We have 9 crystals of space group P4/mmm. We want one with a density of 4.88 g/cm³, give or take 0.10 g/cm³. Each candidate is calculated in turn, using PBE in VASP. Each candidate's mean atomic mass is known in advance. The table gives it:

| candidate | mean atomic mass (u) |
|---|---|
| GeSn3P | 92 |
| ScIn3SbP | 90 |
| Zn3As | 68 |
| BeAu2S2 | 93 |
| Mg4Br | 35 |
| Sb3S2 | 86 |
| PdRu5Si | 91 |
| Sc2AlF3 | 29 |
| Sr2HfO2 | 77 |

Among crystals of space group P4/mmm, a higher mean atomic mass mostly goes with a higher density. This guides our choice.

1. We start with GeSn3P. The result is 6.03 g/cm³.
2. Above the target, so the next candidate should have a lower mean atomic mass. Sr2HfO2, at 77 u, gives 4.67 g/cm³.
3. Fit a straight line to the last two points. The target falls at a mean atomic mass of roughly 79 u. We pick Sb3S2 (86 u), the nearest one left. We get 4.50 g/cm³.
4. This is a setback. Sb3S2 took us away from the target, against the rule of thumb. The mean atomic mass alone does not decide the result. We go on. Since the value is too low, a crystal with a higher mean atomic mass is chosen next. This is ScIn3SbP, with 90 u, and it gives 4.87 g/cm³.

That is our crystal. In total we made four runs.